Calculations with r2SCAN+D3(BJ) in the unnamed plane-wave code were used to determine the pressure at which In2Te3 (R-3m) attains a volume per atom of 30.83 Å³, within 0.08 Å³. Within this study, runs can be made at 0, 0.5, 1 and 2 GPa and at no other setting.

A first calculation at 0.5 GPa results in 30.39 Å³. At this stage the result was too low. It is known that pressure lowers the volume per atom, so 0 GPa was chosen next, giving 30.85 Å³. No further settings were tried, as this value falls within the tolerance. The search thus required two runs.